I searched for the thickness of a film with (110) faces that gives BeSiAs2 (I-42d) an ionisation energy of 5.574 eV, accepting a deviation of 0.020 eV. All runs used HSE06@PBE with GPAW 26.7.0. These values refer to structures relaxed beforehand with r2SCAN. It should be said that the calculations are restricted to 3.8, 7.5, 11.3 and 15.1 Å.

At 3.8 Å, the calculation gives 6.004 eV.

Since the starting point was an extreme setting and the result was too high, the search can only move in one direction. The next candidate is 7.5 Å, and it yields 5.577 eV.

With the result inside the tolerance, the search stops at this point.